### Locating the strain along [0001] under uniaxial stress at which GaInO3 (R3c) reaches a target density

We search for the strain along [0001] under uniaxial stress at which the density of GaInO3 (R3c) reaches 6.879 g/cm³ within 0.010 g/cm³, using r2SCAN calculations in the unnamed plane-wave code. The available settings are limited to 0, +1.5, +3 and +4.5 %.

At 0 %, the first calculation yields 7.026 g/cm³. So far the result is too high. From physics, stretching a crystal usually lowers its density. This points to +1.5 %, and the run gives 6.965 g/cm³. A straight line through the last two runs reaches the target at about +3.6 %. The nearest available setting is +3 %, which gives 6.905 g/cm³. The direction is right but the step too small, so the next run uses +4.5 % and gives 6.844 g/cm³. The search ends without a match. The neighbouring settings +3 % and +4.5 % bracket the target of 6.879 g/cm³, yet both results lie outside the tolerance. +3 % comes closest, at 6.905 g/cm³, and a straight line between the two results crosses the target near +3.6 %.